# Identifying a crystal with a prescribed volume per atom among crystals of space group Cm

We searched among 13 crystals of space group Cm for one with a volume per atom of 19.37 Å³, within 0.60 Å³, calculating the volume per atom with GFN1-xTB in tblite 0.8.0 for one candidate at a time.

The known values of the mean atomic mass for the candidates are collected in the following table.

| candidate | mean atomic mass (u) |
|---|---|
| Ga8As7P | 69.58 |
| Si4Sn | 46.21 |
| Si2Ge3SnC6 | 38.74 |
| GaIn4As2P3 | 77.18 |
| B4AsP3 | 26.39 |
| W4Se7S | 110.02 |
| Al2Ga2AsP2N | 43.04 |
| In2AsP | 83.88 |
| Si6GeSn | 44.98 |
| SiGeC | 37.58 |
| Si5Ge3Sn2 | 59.57 |
| Al3GaSbAs2P | 56.66 |
| AlGa6As5N2 | 60.57 |

Earlier results for crystals of space group Cm link a higher mean atomic mass to a larger volume per atom in most cases, and this tendency served as a guide in choosing among them.

The first candidate, Si5Ge3Sn2, gives a volume per atom of 24.20 Å³. This is above the target, so we turned to a crystal with a lower mean atomic mass, namely SiGeC (37.58 u), which gives 15.23 Å³. Going by a linear estimate through the last two results, the target lies at a mean atomic mass near 47.73 u. Among the remaining crystals, Si4Sn is closest with 46.21 u, and it gives 23.58 Å³. A straight line through the last two results puts the target at a mean atomic mass of about 41.86 u. Of the candidates left, Al2Ga2AsP2N comes nearest, with 43.04 u. It gives 19.29 Å³. This crystal is therefore the one sought, and the search ended after four runs.